Matching a target minimum direct gap among crystals of space group P6_3mc

The target was a minimum direct gap of 3.07 eV, within 0.10 eV, among 11 crystals of space group P6_3mc. Each candidate was calculated separately with PBE in VASP.

Values of the formation energy, taken from earlier calculations, were available for all candidates and are listed below.

\begin{tabular}{lr}
\hline
candidate & formation energy (eV/atom) \\
\hline
MgO & -2.6356 \\
Ga2InN3 & -0.2123 \\
GaPb3PO7 & -1.5782 \\
Sr3GaPO7 & -2.5623 \\
TaGaC2 & 0.2585 \\
MgHgSe2 & -0.7118 \\
NbGaC2 & 0.2984 \\
ScAuC & 0.0890 \\
MgS & -1.4202 \\
MgSe & -1.2561 \\
ZrSi2C3 & -0.0571 \\
\hline
\end{tabular}

Since earlier results for crystals of space group P6_3mc had mostly paired a higher formation energy with a smaller minimum direct gap, this relation was used to pick the next candidate. The search started with ScAuC, for which the result was 0.33 eV. The result fell short of the target, and Sr3GaPO7, whose formation energy was -2.5623 eV/atom, was chosen for its lower formation energy. It gave 3.03 eV. This crystal met the tolerance, and the search stopped after two runs.